# GeSnO2 (P4mm): finding the right biaxial strain in the (001) plane for a target band gap

What biaxial strain in the (001) plane puts the band gap of GeSnO2 (P4mm) at 0.69 eV? Within 0.03 eV is good enough. We try settings one by one with rVV10 in VASP. Runs are possible at -4.5, -3, -1.5 and 0 %. That's the full list.

We start at 0 %. That gives 0.92 eV. Too high at the extreme setting. So we can drop that end and look only the other way. −1.5 % is next. The result is 0.75 eV. Still short of the target. We go further, to −3 %. There it's 0.58 eV. No setting hits the target. 0.69 eV falls between the results of −3 % and −1.5 %, which are neighbours. Both miss the tolerance. −1.5 % comes closest, at 0.75 eV. Drawing a line between them, we would hit the target near −2.0 %.